The task was to find the strain along [11-20] under uniaxial stress at which the volume per atom of SiGe2Sn (P3m1) reached 24.103 Å³, within 0.040 Å³. This was answered with calculations using LDA in VASP. Calculations were possible only at -3, -1.5, 0, +1.5 and +3 %, so the search was restricted to these settings.

At 0 %, the first calculation gave 24.313 Å³.

So far the value had been too high. It is established that stretching a crystal usually gives it more volume, so -1.5 % was chosen for the next run, and it gave 24.110 Å³. The value fell within the tolerance around the target of 24.103 Å³, which ended the search.